One candidate at a time, PBEsol calculations in VASP give the minimum direct gap of 9 crystals that contain germanium, until one reaches 3.555 eV within 0.100 eV. The mean atomic mass of each candidate is already known:

| candidate | structure | mean atomic mass (u) |
|---|---|---|
| Ti3GeO8 | P3 | 29 |
| BaZrGe2O7 | Imma | 44 |
| Ge2SnO6 | C2/c | 40 |
| Ti3GeO8 | C2 | 29 |
| ZnCu2GeS4 | I-4 | 49 |
| Hf4PdPt3Ge4 | P-43m | 141 |
| CsGeI2F | Pm | 96 |
| Si3GeO8 | Immm | 24 |
| TiSiGeN4 | Pm | 29 |

Earlier results for crystals that contain germanium show that those with a higher mean atomic mass mostly have a smaller minimum direct gap, which guides the choice. CsGeI2F comes first and gives 0.905 eV. Too low, so we move to a lower mean atomic mass: Si3GeO8, with 24 u, gives 3.802 eV. This is too high, so a crystal with a higher mean atomic mass is next: Ti3GeO8 (C2), at 29 u. It gives 3.557 eV. The result meets the target of 3.555 eV within tolerance, and the search ends with this crystal after three runs.